For 8 films that contain nitrogen, the aim was to find one with a minimum direct gap of 1.56 eV, within 0.07 eV. The minimum direct gap was obtained one candidate at a time, with r2SCAN in GPAW.

The table below gives the mean nearest-neighbour distance for each candidate, as obtained in earlier calculations.

```
candidate	crystal structure	film	mean nearest-neighbour distance (Å)
InN(10-10)	wurtzite	9.2 Å	2.09
Si2GeN4(010)	P2_1/m	7.4 Å	1.71
Al2PN(11-20)	P3m1	8.6 Å	1.98
YN(110)	rock salt	10.3 Å	2.28
BN(110)	zinc blende	5.1 Å	1.48
AlN(110)	zinc blende	4.7 Å	1.82
InAlN2(001)	–	8 Å, In at the surface	2.02
In2AsN(100)	Pmn2_1	5.8 Å	2.23
```

Earlier results for films that contain nitrogen show that those with a larger mean nearest-neighbour distance mostly have a smaller minimum direct gap, and this was used to guide the choice of candidates.

The first calculation was done for BN(110) and gave a minimum direct gap of 3.99 eV. To bring the result down, InN(10-10) was taken next, as its mean nearest-neighbour distance of 2.09 Å is larger. It gave 0.46 eV. From a straight line through the last two results, a mean nearest-neighbour distance of about 1.90 Å would be needed. AlN(110), with 1.82 Å, is the closest of those left and gave 2.73 eV. A linear estimate from the last two results places the target at a mean nearest-neighbour distance of about 1.96 Å. The nearest remaining candidate is Al2PN(11-20), at 1.98 Å, which gave 1.55 eV. The tolerance is met, so this is the crystal that was being looked for.